Target: a minimum direct gap of 1.0 eV, give or take 0.1 eV. Candidates: 11 crystals of space group R3m that contain selenium. Method: PBE in FLEUR, one crystal per run. The crystal structures were relaxed beforehand with PBEsol, a different method from the one used here. The mean atomic mass of every candidate is already known:

\begin{tabular}{lr}
\hline
candidate & mean atomic mass (u) \\
\hline
NaBiTeSe & 109.6 \\
LiSbSeO & 55.9 \\
NaAsTeSe & 76.1 \\
Mg2Zn3Se2S3 & 49.9 \\
NaSbSeO & 59.9 \\
MgPbSeS & 85.6 \\
GeSe & 75.8 \\
CuSbSeO & 70.1 \\
MgPbTeSe & 109.5 \\
Cd2SeS & 84.0 \\
Mg2SeS & 39.9 \\
\hline
\end{tabular}

The choice is guided by earlier results for crystals of space group R3m that contain selenium, in which a higher mean atomic mass mostly meant a smaller minimum direct gap.

We start with LiSbSeO, which gives 1.9 eV. Too high. So next a crystal with a higher mean atomic mass: MgPbSeS, whose mean atomic mass is 85.6 u. It gives 1.2 eV. Since that is too high, we pick a crystal with a higher mean atomic mass, namely MgPbTeSe at 109.5 u. It gives 1.0 eV. This is the crystal that was sought, with a value matching 1.0 eV.